## Identifying a crystal with a chosen minimum direct gap among crystals that contain lithium

Among 11 crystals that contain lithium, the aim is a minimum direct gap of 2.5 eV (tolerance 0.1 eV). Candidates are calculated one by one using HSE06 in VASP. The crystal structures were relaxed beforehand with r2SCAN. For all candidates, the mean atomic mass is available beforehand:

| candidate | structure | mean atomic mass (u) |
|---|---|---|
| Li2TaBiO6 | R3 | 49.98 |
| LiSbO3 | R-3 | 35.34 |
| LiInS2 | R-3m | 46.47 |
| Li3SbO4 | P-43n | 25.82 |
| K2LiLuCl6 | R-3m | 47.28 |
| Li2SiO3 | Cmc2_1 | 14.99 |
| LiTlO2 | I4_1/amd | 60.83 |
| Li3VO4 | I-42m | 16.97 |
| Li2ZrTeO6 | R3 | 32.87 |
| LiLaHfTiO6 | F-43m | 46.82 |
| LiBrO3 | R3m | 26.97 |

For crystals that contain lithium, a smaller minimum direct gap has mostly been found together with a higher mean atomic mass, and the selection relies on this. Starting with Li2ZrTeO6, we obtain a minimum direct gap of 5.1 eV. Too high: the next candidate needs a higher mean atomic mass. LiTlO2, at 60.83 u, yields 2.5 eV. With the target of 2.5 eV met, this crystal is the one sought, found after two runs.